**Finding the share of As replaced by Sb that gives GaAl3As4 (Amm2) the wanted density**

We want to know at what share of As replaced by Sb the density of GaAl3As4 (Amm2) comes to 4.35 g/cm³, give or take 0.02 g/cm³. To find out, we run r2SCAN in VASP. You can pick from 0, 25, 50, 75 and 100 %, and no other settings are possible for the runs.

The first run, at 100 %, gives 4.50 g/cm³. The first run, at the outermost setting, gave a value that is too high. With that, the search can only move in one direction. Next comes 50 %, with a result of 4.34 g/cm³. That falls within the tolerance, so the search is finished. For the record, interpolation between runs gives about 53.1 % for exactly 4.35 g/cm³.